The task is to find a crystal with a volume per atom of 17.84 Å³, within 0.60 Å³, among 11 crystals of space group R-3m that contain hydrogen. Calculations run one by one with PBE in VASP. Known mean atomic mass of each candidate:

| candidate | mean atomic mass (u) |
|---|---|
| RbH2 | 29 |
| KH2 | 14 |
| LiH2 | 3 |
| TaH3Br2 | 57 |
| Sn3H2 | 72 |
| Tl3H2 | 123 |
| NaH2 | 8 |
| Na3H2 | 14 |
| Pr3MgH2 | 75 |
| Be3H2 | 6 |
| LiTmH4 | 30 |

Guide for this search: among crystals of space group R-3m that contain hydrogen, those with a higher mean atomic mass mostly have a larger volume per atom. This comes from earlier results.

1. First: RbH2. Result: 21.20 Å³.
2. Too high. So the next pick has a lower mean atomic mass. KH2, with 14 u, gives 18.06 Å³.

The target was 17.84 Å³. This crystal meets it. No further candidates are needed.